We want to find the pressure at which InB3As2N2 (R3m) has a density of 5.899 g/cm³, give or take 0.030 g/cm³. The runs use PET-OMat-S in UPET. The set of settings that can be run is fixed to 0, 4, 8, 12 and 16 GPa.

Our first setting is 12 GPa, which gives 5.785 g/cm³. Running 16 GPa next gives 5.909 g/cm³. This setting was chosen because the value was too low and pressure raises the density.

This meets the target within the tolerance. The search took two runs in total. Interpolated between runs, the setting for exactly 5.899 g/cm³ comes to about 15.68 GPa.